Which of 9 crystals of space group P4_2/m has a volume per atom of 17.5 Å³, within 0.2 Å³? The volume per atom was calculated for one candidate at a time with PBE+U in VASP 6.6.1. Each candidate is listed below together with its known mean atomic mass.

```
candidate  mean atomic mass (u)
K2Cr4O9                   28.68
Rb2Mn4O9                  35.65
FeOF                      30.28
YFeF6                     32.34
K2Mn4O9                   29.46
Rb2Cr4O9                  34.86
Cs2Cr4O9                  41.19
Cs2V4O9                   40.91
Rb2V4O9                   34.58
```

Earlier results for crystals of space group P4_2/m show that those with a higher mean atomic mass mostly have a larger volume per atom. This tendency guides the choice of the next candidate. For K2Mn4O9, the first candidate, the calculated volume per atom is 15.9 Å³. To raise the result, a candidate with a higher mean atomic mass is needed. YFeF6, at 32.34 u, gives 12.6 Å³. With YFeF6, the result departed from the target despite the rule of thumb. Other factors besides the mean atomic mass evidently play a part, and the search goes on. The next candidate is Cs2Cr4O9, selected for its higher mean atomic mass of 41.19 u, since the previous value was too low. Its result is 17.5 Å³. This is the crystal that was looked for, and the search concludes after three runs.